The question is which of 11 crystals that contain nitrogen has a band gap of 1.37 eV, within 0.10 eV. The band gap is calculated with LAK in VASP 6.6.1, one candidate after the other. The structures used here come from an earlier relaxation with LDA. Each candidate's mean atomic mass is already known. It is listed below.

| candidate | mean atomic mass (u) |
|---|---|
| ScInN2 (C2/m) | 47 |
| AlGa2In3N6 (P31m) | 50 |
| Y6GaInN8 (C2/m) | 52 |
| Zr3N4 (Fd-3m) | 47 |
| HfTaCN (R3m) | 96 |
| Ta6CN2 (P312) | 125 |
| Y3AlN4 (R-3m) | 44 |
| Y2AlGa2InN6 (P1) | 45 |
| Hf2Mo2C3N (R3m) | 75 |
| Si3N4 (Fd-3m) | 20 |
| GaInN2 (P3m1) | 53 |

The choice follows a trend seen in earlier results for crystals that contain nitrogen. When the mean atomic mass is higher, the band gap is mostly smaller.

The first candidate is Hf2Mo2C3N. Its band gap comes out as 0.00 eV.

The result is below the target. Next is ScInN2, whose mean atomic mass is lower, at 47 u. It gives 2.13 eV.

The last two results give a linear estimate: a mean atomic mass of about 57 u. Of the candidates left, GaInN2 is closest, at 53 u. It gives 1.15 eV.

Too low. We pick a candidate with a lower mean atomic mass, AlGa2In3N6 (50 u). The result is 1.42 eV.

This is the crystal the search looked for.